The density of states near the Fermi level of crystals that contain selenium: a search for a target value

Calculations with revTPSS in VASP are used to identify which of 13 crystals that contain selenium reaches a density of states near the Fermi level of 0.168 states/eV per atom, within 0.020 states/eV per atom, by taking the candidates one at a time. It should be kept in mind that the geometries come from a prior relaxation with rev-vdW-DF2. Each candidate's mean atomic mass, known beforehand, appears in the table that follows.

```
candidate    structure  mean atomic mass (u)
GeSe         NiAs type                 75.80
VWSe2S2           P3m1                 76.14
ReMoSe2S2        P-6m2                 84.04
NbReSe2S2        P-6m2                 83.53
TaWTe2Se2        P-6m2                129.66
MoSeO6            Amm2                 33.86
TiW2Se3S3         P3m1                 83.18
ZrPdSe4           P2/m                 85.59
MoSnSe4           P2/m                 88.42
ReSnSe4           P2/m                103.47
Ga2Ge2Se5        P-3m1                 75.51
GeSe       zinc blende                 75.80
ReWSe2S2         P-6m2                 98.69
```

Earlier results for crystals that contain selenium show that those with a higher mean atomic mass mostly have a higher density of states near the Fermi level as well. This trend guides the choice of which candidate to try next. For the first candidate, ReWSe2S2, the density of states near the Fermi level is found to be 0.386 states/eV per atom. That result is too high, so a crystal with a lower mean atomic mass comes next: Ga2Ge2Se5, whose mean atomic mass is 75.51 u. It gives 0.162 states/eV per atom. The calculation for Ga2Ge2Se5 gives 0.162 states/eV per atom, which meets the target of 0.168 states/eV per atom. In total, two runs were needed.